This section asks which biaxial strain in the (100) plane gives HfTiPb2O6 (P4mm) a density of 8.989 g/cm³, within 0.020 g/cm³, and answers it with PBE calculations in VASP. Calculations can be done at -1.5, -0.75, 0, +0.75 and +1.5 % and at no other setting.

The first run, at +1.5 %, gives 8.625 g/cm³. It is known that stretching a crystal usually lowers its density. With the current value too low, the search continues at +0.75 %, which yields 8.716 g/cm³.

The last two runs, joined by a straight line, point to about -1.50 %. At -1.5 %, the nearest setting available, the result is 8.990 g/cm³. The result lies close enough to 8.989 g/cm³, so the search stops after three runs.